We want to know at what biaxial strain in the (10-10) plane the band gap of Zn3CdS4 (P3m1) comes to 2.110 eV, give or take 0.020 eV. To find out, we run r2SCAN+D4 in the unnamed code. Calculations are limited to this set: -0.75, 0, +0.75 and +1.5 %.

The first run, at +1.5 %, gives 1.974 eV.

The first run, at the outermost setting, gave a value that is too low. With that, the search can only move in one direction. Next comes +0.75 %, with a result of 2.060 eV.

A straight line through the last two runs reaches the target at about +0.31 %. The nearest setting available is 0 %, which gives 2.145 eV.

Here the search runs out of settings. 2.110 eV lies between what 0 % and +0.75 % give, but both results are outside the tolerance. The nearer one comes from 0 %, with 2.145 eV. A straight line between the two results suggests about +0.31 % as the setting that would reach the target.